The runs below search 13 crystals that contain selenium for one with a band gap of 3.10 eV, within 0.07 eV. Candidates are taken in turn, and each is calculated with revTPSS in VASP 6.6.1. The calculations start from crystal structures that had previously been relaxed with PBEsol.

The table below gives the mean atomic mass of each candidate, which was already known before the search began.

```
candidate	structure	mean atomic mass (u)
Pb2TeSe	R-3m	155
La3Y3TaNbSe14	P1	94
Zn2SeS	P3m1	60
CdHgTeSe	R3m	130
SnSe	rock salt	99
SnPb4Te4Se	R3m	154
Zn2CdHgSe2S2	Pm	83
MgCdSe2	P3m1	74
Zn2CdHgSe4	Pm	95
In2Fe2SeC	P4mm	72
CaSeO4	F-43m	31
MgZn3Se4	R3m	67
Cd4Pb4SeS7	Cm	99
```

For crystals that contain selenium, earlier results show that the mean atomic mass and the band gap mostly move in opposite directions, with a higher mean atomic mass usually meaning a smaller band gap. This pattern guided which candidates were tried.

For In2Fe2SeC, the first crystal tried, the result is 0.00 eV. Since the value lies below the target, the search moves to a lower mean atomic mass and takes CaSeO4 (31 u), which yields 3.09 eV. This crystal is the one that was looked for, and the search stopped here.